The aim is to find, by calculation with CHGNet 0.3.0 in the chgnet package, the pressure for which the change in volume per atom of Ca2TiVO6 (P4/mmm) equals −0.9 % within 0.1 %. Calculations are available at 1.5, 3, 4.5 and 6 GPa and at no other settings.

We begin at 6 GPa, where the calculation yields −3.0 %.
Since the first run sat at a limit of the range and undershot, the remaining candidates all lie on one side. Of these, 3 GPa comes next, with a result of −1.6 %.
A linear estimate from the last two results puts the target near 1.5 GPa. The closest setting that can be used is 1.5 GPa, where the result is −0.9 %.
That is close enough to the target of −0.9 %, so no further run is needed.